**Screening crystals of space group Cm that contain selenium by band gap**

RPBE+D3 calculations in VASP 6.6.1, one candidate at a time, are used to find which of 9 crystals of space group Cm that contain selenium has a band gap of 0.252 eV to within 0.060 eV. Geometry relaxation was done separately, with PBE+D3(BJ). The table lists the mean atomic mass, known beforehand, for each candidate.

```
candidate     mean atomic mass (u)
P4Se3S3                       45.7
Si2Se3S                       54.2
Ga3InSe4                      80.0
Al6TeSe2S3                    45.3
Si2SeS3                       38.6
In6TeSe2S3                    89.2
Ga6TeSe2S3                    66.7
GaInTeSe                      97.8
Bi2Sb2Te3Se3                 128.1
```

Among crystals of space group Cm that contain selenium, a higher mean atomic mass has mostly gone with a smaller band gap in earlier results. The search uses this to pick candidates.

First candidate: Ga3InSe4, band gap 0.689 eV.

Too high. In6TeSe2S3, whose mean atomic mass is 89.2 u, is higher in mean atomic mass and gives 0.519 eV.

Linear estimate: target near mean atomic mass 103.6 u. GaInTeSe, at 97.8 u, is closest among those left and gives 0.232 eV.

This crystal matches the target within the tolerance, which ends the search after three runs.